This entry seeks the biaxial strain in the plane normal to [110] at which ZnS (zinc blende) has a volume per atom of 19.35 Å³. A deviation of 0.05 Å³ is accepted. The runs use PBEsol in the unnamed plane-wave code. Each run must use one of the settings -4.52, -2.89, 0 and +0.54 %.

Starting at 0 % gives a value of 19.22 Å³.

It is known that stretching a crystal usually gives it more volume. The value reached so far is too low. The next run therefore uses +0.54 %. Its result is 19.34 Å³.

This value counts as a match for the target of 19.35 Å³. The search ends here.